This search concerns CuSn (NiAs type): which pressure brings its lattice parameter c to 4.9381 Å, within 0.0070 Å? Each run is a calculation with PBE in GPAW 26.7.0. The available settings are limited to 0, 3, 6 and 9 GPa, and no runs can be made at other values.

A first run is made at 0 GPa. It gives 5.0855 Å.

As pressure usually shortens the lattice parameters, and the present result is too high, the setting 6 GPa lies on the appropriate side. Its run gives 4.9794 Å.

A linear estimate through the two latest runs gives about 8.3 GPa. The run at the nearest setting, 9 GPa, yields 4.9377 Å.

The target is 4.9381 Å, and this result falls within the tolerance. The search ends after three runs.